This section searches 11 crystals that contain chlorine for a minimum direct gap of 4.32 eV ± 0.10 eV. Calculations use HSE06@PBE in GPAW, one candidate at a time. Crystal structures were relaxed with PBE before these calculations. Mean atomic mass is already known for each candidate:

| candidate | mean atomic mass (u) |
|---|---|
| Tl3SbCl6 (Fm-3m) | 94.76 |
| KCl (zinc blende) | 37.27 |
| Sr2CaCl6 (I4/mmm) | 47.56 |
| Cs2GaAgCl6 (P-3m1) | 65.61 |
| YBi2ClO4 (P4/mmm) | 75.79 |
| K2SnPbCl6 (P4/mmm) | 61.68 |
| BaBrCl (P4/nmm) | 84.23 |
| Cs2Pb2I3Cl3 (Pmm2) | 116.73 |
| Cd3Br2Cl2F2 (Fmmm) | 67.33 |
| K2PdCl4 (P4/mmm) | 46.63 |
| Na3Ag2Cl5 (C2/m) | 46.20 |

In earlier results for crystals that contain chlorine, mean atomic mass and minimum direct gap mostly move in opposite directions: a higher mean atomic mass means a smaller minimum direct gap. This informs which candidate is tried.

The search starts with KCl, which gives 6.03 eV. Above target. A candidate with a higher mean atomic mass is taken: Cs2GaAgCl6, mean atomic mass = 65.61 u, giving 3.84 eV. A straight line through the last two results puts the target at a mean atomic mass of about 59.40 u. Of the candidates left, K2SnPbCl6 comes nearest, at 61.68 u, and it gives 1.92 eV. The result for K2SnPbCl6 moved away from the target, contrary to the rule of thumb. Mean atomic mass is therefore not the only factor. Since the value is below the target, Na3Ag2Cl5 is chosen for its lower mean atomic mass (46.20 u). Result: 4.25 eV. This crystal fits the search, which ends after four runs.